The question here is at which uniaxial strain along z the shortest interatomic distance of SrTiO3 (cubic perovskite) reaches 1.893 Å, within 0.003 Å, and calculations with LDA in the unnamed code are used to answer it. Only the settings -3, -2.4, -1.8, -1.2, -0.6 and 0 % are open to calculation, which means that the value in question has to be located within this fixed set.

A first calculation at -3 % yields 1.869 Å. It is known that stretching a crystal usually moves its atoms apart. With the current value too low, this fixes the side on which the search must continue, and the run with -2.4 % returned 1.881 Å.

On a linear estimate based on the last two runs the target lies at roughly -1.80 %. Of the settings available, -1.8 % comes closest, and there the result is 1.892 Å. This lies within the tolerance, and the search ends here.